The target is a mean nearest-neighbour distance of 2.5899 Å ± 0.0030 Å for Cu3Au (Cu3Au type). The pressure is varied and each setting is evaluated with PBEsol in VASP 6.6.1. Calculations are available only at the following settings: 0, 4, 8, 12 and 16 GPa.

The first run, at 12 GPa, gives 2.5750 Å.

The current value is too low. Since pressure usually brings the atoms closer together, the next run uses 8 GPa and gives 2.5906 Å. Result: 8 GPa, giving 2.5906 Å (target 2.5899 Å). Total: two runs.